Pb4TeSe2S (Pmmm): share of Pb replaced by Sn needed for a given mean nearest-neighbour distance

Pb4TeSe2S (Pmmm), mean nearest-neighbour distance. Want 2.988 Å, within 0.004 Å. Will scan share of Pb replaced by Sn. PBEsol calculations in VASP. The available settings are 0, 25, 50, 75 and 100 %. Nothing in between can be run.

First calculation at 0 % gives 3.017 Å. The value from the first run was too high. That run was already at an end of the available settings. So the search moves to the one side left. Next is 50 %, with 2.981 Å. Results at 0 % and 50 % bracket the target. Tried 25 %. Got 2.990 Å. This meets the target of 2.988 Å. Done after three runs.

Run list, oldest first:

```
share replaced (%),mean nearest-neighbour distance (Å)
0,3.017
50,2.981
25,2.990
```